The task is to find the pressure at which MgH2 (rutile) has a volume per atom of 10.3 Å³, to within 0.1 Å³, using calculations with PBE in ABINIT. Only 0, 4, 8 and 16 GPa are available as settings for the runs, and any answer must be chosen from among them.

Our first run is at 4 GPa, and it comes out at 9.5 Å³.

Our current result is too low, and we know that pressure lowers the volume per atom. This tells us which side of the range to search, and the next run, with 0 GPa, gives 10.3 Å³.

That is close enough to the target of 10.3 Å³, and the search stops after two runs.